Using UPET 0.3.1 and PET-OMat-S, the Young's modulus is calculated for candidates from a set of 12 crystals of space group Pmm2 that contain phosphorus, one at a time, until a value within 10.0 GPa of 291.9 GPa is found. For each candidate, the formation energy from earlier calculations is as follows.

| candidate | formation energy (eV/atom) |
|---|---|
| In4SbAsP2 | −0.17 |
| TaNbMo2P4 | −0.79 |
| Al3BAsP3 | −0.34 |
| TaNb3P4 | −0.98 |
| Ga6Sb5P | −0.16 |
| AlGa3SbP3 | −0.36 |
| ZnSnAsP | −0.19 |
| Nb3VP4 | −0.91 |
| AlGaSbP | −0.27 |
| InTlPt10AsP | −0.29 |
| In4Sb2AsP | −0.14 |
| TaGaCd2P4 | −0.13 |

In earlier results for crystals of space group Pmm2 that contain phosphorus, crystals with a higher formation energy mostly had a lower Young's modulus, and this is used to direct the search.

1. Candidate 1: TaGaCd2P4. Calculated Young's modulus: 49.0 GPa.
2. Since the value falls short of the target, the search moves to a lower formation energy. Nb3VP4, at −0.91 eV/atom, gives 276.1 GPa.
3. From a linear estimate, the target corresponds to a formation energy near −0.96 eV/atom. TaNb3P4, with −0.98 eV/atom, is the nearest remaining choice and gives 298.8 GPa.

This crystal meets the criterion, which concludes the search.